The task is to pick out, from 10 silver-doped crystals, a crystal whose change in volume per atom is 6.4 % within 0.2 %. Each candidate is calculated in turn with PBE, using the unnamed plane-wave code.

For reference, these are the distances to the site's neighbours of the candidates, known from earlier calculations:

| candidate | crystal structure | defect | mean distance to neighbours (Å) |
|---|---|---|---|
| Ta6In5 | P6_3/mmc | Ag-doped, cell of 44 atoms | 2.9778 |
| LuNi2B2C | I4/mmm | Ag-doped, cell of 30 atoms | 2.2706 |
| FeNi6Pt | P4/mmm | Ag-doped, cell of 32 atoms | 2.6112 |
| GaHg2PtPb2 | R-3m | Ag-doped, cell of 24 atoms | 3.0210 |
| Li3Al2Pd3 | Pmm2 | Ag-doped, cell of 32 atoms | 2.7652 |
| CoNi4Si10 | Immm | Ag-doped, cell of 30 atoms | 2.5369 |
| La2CuO4 | Cmce | Ag-doped, cell of 28 atoms | 2.1686 |
| LiAl | Fd-3m | Ag-doped, cell of 32 atoms | 2.7471 |
| Os | hcp | Ag-doped, cell of 36 atoms | 2.7746 |
| LuInAu2 | Heusler | Ag-doped, cell of 32 atoms | 3.0331 |

Earlier results for silver-doped crystals show that those with a larger distance to the site's neighbours mostly have a smaller change in volume per atom, so I used that to guide the choice. The first candidate was Ag-doped LiAl, with a change in volume per atom of 0.4 %. Since the result is below the target, I moved to a smaller distance to the site's neighbours and took Ag-doped La2CuO4 (2.1686 Å), which gave 6.4 %. That matches the target of 6.4 % within the tolerance, so this is the crystal I was looking for. It took two runs to find it.